Determination of the thickness of a film with (10-10) faces at which BN (wurtzite) attains a target mean nearest-neighbour distance

It was to be determined at which thickness of a film with (10-10) faces the mean nearest-neighbour distance of BN (wurtzite) comes to 1.515 Å within 0.003 Å. Calculations were performed with UPET 0.3.1 at the PET-OMat-S level. For this search, computations are limited to the settings 6.6, 8.8, 11 and 13.2 Å.

The search was started at 8.8 Å. The result was 1.501 Å.

With the value below the target and only one run available, a second point was required. At 6.6 Å, 1.423 Å was obtained.

The last step went in the wrong direction. The next run was therefore made on the other side, at 13.2 Å, and gave 1.522 Å.

The runs at 8.8 Å and 13.2 Å lie on either side of the target. Accordingly, 11 Å was tried next, yielding 1.514 Å.

This lies within the tolerance, and the search is ended.